Which strain along [001] under uniaxial stress puts the volume per atom of Cu3Au5Sn8 (P2/m) at 21.22 Å³, within 0.01 Å³? Calculations with PET-MAD-S 1.6 in UPET 0.3.1 settle it. Runs are only available at -1, 0, +1 and +2 %.

I started at 0 % and got 21.31 Å³. Stretching a crystal usually gives it more volume. With the current value too high, that points to −1 %, and the run there gives 21.22 Å³. That is close enough, so the search stops after two runs.